TiNi2PtSi4 (Pm): vary strain along [001] under uniaxial stress until the mean nearest-neighbour distance is 2.3651 Å (tolerance 0.0005 Å). Calculated with PET-OMat-S using UPET. Runs are available only at -3, -2, -1 and 0 %.

First run at 0 % gives 2.3727 Å. The result is too high, and stretching a crystal usually moves its atoms apart. That points to -2 %, which was run next and gives 2.3651 Å. This is within the tolerance around the target of 2.3651 Å, so the search ends here after two runs.